This search asks which share of Si replaced by Ge gives Si2N2O (Cmc2_1) a volume per atom of 12.87 Å³, within 0.08 Å³. The calculations are done with LDA in CP2K. Runs can be done at 0, 25, 50, 75 and 100 %, but not at any setting in between or beyond.

The first run, at 25 %, gives 12.00 Å³. The value is below the target, but one run alone cannot tell us which way to move. A second run at 50 % gives 12.43 Å³.

A straight line through the last two runs reaches the target at about 76 %. The nearest available setting is 75 %, which gives 12.83 Å³. That falls close enough to 12.87 Å³, and the search is done.